### Tuning the mean nearest-neighbour distance of MnFe3Ni4 (P2/m) by biaxial strain in the (001) plane

Using PBEsol in VASP, we search for the biaxial strain in the (001) plane that gives MnFe3Ni4 (P2/m) a mean nearest-neighbour distance of 2.4368 Å, within 0.0040 Å. Calculations were possible only at -1.5, -0.75, 0, +0.75 and +1.5 %.

Starting with 0 %, we get 2.4611 Å. The value so far is too high. Since stretching a crystal usually moves its atoms apart, the next setting should lie on the side that corrects this, so we try −0.75 %, which gives 2.4434 Å. The last step went the right way but not far enough, so we go further, to −1.5 %. It gives 2.4249 Å. The settings −1.5 % and −0.75 % are neighbours, and the target of 2.4368 Å lies between their results, yet neither result falls within the tolerance. The closer of the two is −0.75 %, with 2.4434 Å. A straight line between the two results reaches 2.4368 Å at about −1.02 %.

All of the runs described above are gathered in the table that follows, in the order they were made.

| strain (%) | mean nearest-neighbour distance (Å) |
|---|---|
| 0 | 2.4611 |
| −0.75 | 2.4434 |
| −1.5 | 2.4249 |